## Selection of crystals of space group C2/m that contain aluminium by longitudinal speed of sound

The search seeks, among 15 crystals of space group C2/m that contain aluminium, one with a longitudinal speed of sound of 7.21 km/s to within 0.20 km/s, calculating each candidate in turn with PET-OMAD-S in UPET 0.3.1. Known values of mean atomic mass for the candidates are as follows.

<table>
<tr><th>candidate</th><th>mean atomic mass (u)</th></tr>
<tr><td>YSc2Al3N6</td><td>29</td></tr>
<tr><td>AlCo2CuO4</td><td>34</td></tr>
<tr><td>Al2InCu3O6</td><td>38</td></tr>
<tr><td>AlNi</td><td>43</td></tr>
<tr><td>K4AlAgSn2</td><td>66</td></tr>
<tr><td>YScAlN3</td><td>34</td></tr>
<tr><td>Hf6Al2CN</td><td>115</td></tr>
<tr><td>YAlGaN3</td><td>38</td></tr>
<tr><td>YAlInN3</td><td>45</td></tr>
<tr><td>AlIn2Cu3O6</td><td>45</td></tr>
<tr><td>TiNb2Al9</td><td>40</td></tr>
<tr><td>YAl2GaN4</td><td>34</td></tr>
<tr><td>Sc3AlGa2N6</td><td>32</td></tr>
<tr><td>La2Al2Au6SiSn</td><td>138</td></tr>
<tr><td>Al2O3</td><td>20</td></tr>
</table>

In earlier results for crystals of space group C2/m that contain aluminium, those with a higher mean atomic mass mostly showed a lower longitudinal speed of sound. Candidates are chosen with this in mind. Al2InCu3O6 is taken first and gives 6.55 km/s. Since the value is too low, YSc2Al3N6 follows, with its lower mean atomic mass of 29 u. The result is 9.15 km/s. The value is too high. AlCo2CuO4 is calculated next, because its mean atomic mass of 34 u is higher. The result is 7.15 km/s. It is thus the crystal sought, found after three runs.